### Finding the pressure that gives Ge5TeSe4 (C2/m) a chosen density

Sought: the pressure at which Ge5TeSe4 (C2/m) has a density of 5.88 g/cm³, within 0.01 g/cm³. Calculations with r2SCAN in GPAW 26.7.0. Of all settings, only 0, 0.5, 1, 1.5 and 2 GPa can be used for runs.

Starting at 1 GPa, the result is 5.93 g/cm³. As pressure raises the density, a value that is too high points to 0 GPa. That run gives 5.83 g/cm³. A straight line through the last two results points to about 0.50 GPa. The nearest setting, 0.5 GPa, gives 5.88 g/cm³. That matches 5.88 g/cm³ within tolerance, and the search stops here, after three runs.

Runs in chronological order:

```
pressure (GPa),density (g/cm³)
1,5.93
0,5.83
0.5,5.88
```